Aim: find the pressure at which ZrH2 (I4/mmm) has a Drude plasma energy of 4.023 eV, within 0.020 eV. The runs use PBE in VASP. For reference, the available settings are 0, 4, 8 and 16 GPa, and no others.

The first run, at 0 GPa, gives 3.644 eV.

Value too low on the first run, at the limit of the range. With only one side left to try, 4 GPa is the obvious next step. It returns 3.756 eV.

A straight line through the last two runs reaches the target at about 13.5 GPa. The nearest setting available is 16 GPa, which gives 4.030 eV.

This meets the target of 4.023 eV to within the tolerance, and the search ends.